At which pressure does the minimum direct gap of ZnTe (wurtzite) come to 1.37 eV, to within 0.02 eV? This question is addressed through LDA calculations carried out in FLEUR. Prior to these calculations, the crystal structures had been relaxed with PBEsol. Runs are possible at 0, 1.5, 3 and 6 GPa and at no other settings.

The initial run was made at 0 GPa and produced 1.12 eV.

The starting setting was the most extreme one available. Its value fell short of the target. Settings on the far side do not exist, so the search moved the other way. With 1.5 GPa, the value is 1.26 eV.

A linear estimate from the last two results places the target at about 2.7 GPa. The run was made at 3 GPa, the closest setting available, and yielded 1.38 eV.

This lies within the tolerance of the target, and the search is concluded after three runs.